At which biaxial strain in the (0001) plane does the volume per atom of AlFe2BiO6 (R3) come to 11.12 Å³, within 0.02 Å³? This is answered by PBE calculations carried out in the unnamed code. Results can be obtained at -4.5, -3, -1.5 and 0 % and at no intermediate or additional settings.

Starting at 0 %, the result is 11.27 Å³.

It is known that stretching a crystal usually gives it more volume. With the current value too high, −1.5 % was therefore chosen next, and 11.11 Å³ was obtained.

With this, 11.12 Å³ is matched within the tolerance after two runs, and the search is closed.